Calculations with LDA, run in VASP, are used to find the biaxial strain in the (001) plane at which SiS2 (I-42d) has an in-plane stress of 0.31 GPa to within 0.03 GPa. The choice of setting is confined to -1.5, -0.75, +0.75 and +1.5 %.

A first run at -1.5 % yields -0.28 GPa. +0.75 % is chosen next because the value is too low and more stretching needs more tensile stress. It gives 0.14 GPa. From the last two runs, a linear estimate places the target at roughly +1.66 %. The run at +1.5 %, the nearest setting, yields 0.29 GPa. This is within the tolerance, so the search ends.